### Screening crystals that contain indium for a set value of Young's modulus

Candidates from a set of 11 crystals that contain indium are calculated in turn, with LDA in GPAW, until one has a Young's modulus within 3.0 GPa of 294.9 GPa.

Earlier calculations give the volume per atom for every candidate. The values are as follows.

```
candidate,volume per atom (Å³)
InAg3 (Cu3Au type),17.04
In3SbAs2 (I-4m2),29.21
GaInAsP (R3m),23.46
ScInN2 (R-3m),11.49
Ta3InC (Pm-3m),15.57
AlInBi2 (P-4m2),33.59
Li2InAg (F-43m),16.25
InP (wurtzite),24.57
AlIn2AsP2 (I-4m2),23.76
ZnGaInSe4 (I-4),23.93
InN (zinc blende),14.97
```

Previous results for crystals that contain indium relate the two properties. Those with a larger volume per atom mostly have a lower Young's modulus, and this directs the choice. The first candidate is InN. Its Young's modulus comes out as 146.9 GPa. This is too low, so a crystal with a smaller volume per atom is next: ScInN2, with 11.49 Å³. It gives 296.7 GPa. This crystal fulfils the condition. The search ends after two runs.